# Identifying a crystal with the required band gap among crystals of space group Cm

Among 11 crystals of space group Cm, which one has a band gap of 2.25 eV, to within 0.08 eV? Candidates are calculated one after the other with PBE0@PBE in GPAW 26.7.0. The crystal structures used in these calculations had previously been relaxed with r2SCAN.

Each candidate is listed below together with its mean atomic mass, which is already known.

| candidate | mean atomic mass (u) |
|---|---|
| SnPbBiSbCl2O4 | 79.2 |
| Pb2TeS | 143.5 |
| Al4As3P | 45.5 |
| CdSnO3 | 55.8 |
| GaIn2AsP2 | 72.7 |
| Ga5InAs5P | 72.4 |
| Pb6Te3Se2S | 151.3 |
| B4PN3 | 14.5 |
| Hf2Si2SO7 | 46.4 |
| Zn3SeS2 | 56.5 |
| ZnCdTe2 | 108.2 |

Among crystals of space group Cm, a higher mean atomic mass has mostly been found together with a smaller band gap in earlier results, and the search is directed accordingly.

The first candidate is Zn3SeS2, whose band gap comes out as 3.62 eV. The value lies above the target. The search therefore moves to ZnCdTe2, whose mean atomic mass of 108.2 u is higher, and obtains 2.29 eV. This crystal meets the criterion, and no further candidates need to be examined.